# Finding the share of S replaced by Se at which NaYS2 (R-3m) has the desired maximum zone-centre vibration frequency

The aim is to find the share of S replaced by Se at which the maximum zone-centre vibration frequency of NaYS2 (R-3m) comes to 262.3 cm⁻¹, within 3.0 cm⁻¹. Calculations with PBEsol in the unnamed code are used for this. Runs may be made at 0, 33.3, 50, 83.3 and 100 %. No other settings are possible.

The first run, at 100 %, gives 218.0 cm⁻¹.

The first value, obtained at the extreme setting, falls short of the target. Only one side is left open, and the next run, with 50 %, gives 255.2 cm⁻¹.

Drawing a straight line through the last two results places the target at about 40 %. The run is made at 33.3 %, the nearest setting, and gives 262.3 cm⁻¹.

The target is 262.3 cm⁻¹, and this result falls within the tolerance. The search ends after three runs.